We search 8 crystals of space group C2/m for a formation energy of -0.5544 eV/atom within 0.0800 eV/atom, computing one candidate at a time with LDA in the unnamed plane-wave code.

The table below lists the volume per atom of each candidate, taken from earlier calculations.

| candidate | volume per atom (Å³) |
|---|---|
| Ba2PbBiO6 | 15.53 |
| ZrSiGe2Te8 | 28.11 |
| CsRb4 | 80.89 |
| BaBiO3 | 15.90 |
| Ta2Nb4C3 | 13.51 |
| TiTaAl2 | 15.59 |
| Ti4VCrC4 | 10.62 |
| Ca2HfSnO6 | 12.25 |

We pick candidates with a simple rule that holds for crystals of space group C2/m: a larger volume per atom usually comes with a higher formation energy.

The first candidate is TiTaAl2, and its formation energy comes out as -0.3361 eV/atom. That is too high, so the next candidate has a smaller volume per atom: Ti4VCrC4, with 10.62 Å³. It gives -0.6033 eV/atom. The value is close enough to -0.5544 eV/atom, so this crystal is the answer.